# Search over share of Se replaced by S for the bulk modulus of GaAgHg2Se4 (I-42m)

Calculations with PBEsol in VASP determine the share of Se replaced by S at which the bulk modulus of GaAgHg2Se4 (I-42m) comes to 55.6 GPa, within 0.3 GPa. Runs are available only at 0, 25, 50, 75 and 100 %.

The first run, at 50 %, gives 59.8 GPa. The value is above the target. To find the direction, a second run is made at 100 %, giving 65.5 GPa. The direction was wrong. On the other side, at 0 %, the result is 55.6 GPa. The value is close enough to the target, so no further run is needed. The search took three runs.